**Finding the thickness of a film with (100) faces that gives ZnAg2SiSe4 (I-4) the wanted electron affinity**

At which thickness of a film with (100) faces does the electron affinity of ZnAg2SiSe4 (I-4) reach 4.8 eV, within 0.1 eV? I answer this question with optB88-vdW calculations in CP2K. The geometries were fixed in advance by a relaxation with PBE, and these calculations used them as they were. For this question, I am limited to 6, 9, 12 and 15 Å.

At 12 Å the calculation gives 4.6 eV.

Since the result lies below the target and one run says nothing about the direction, I add a run at 15 Å, which gives 4.8 eV. That is close enough to the target of 4.8 eV, and I stop after two runs.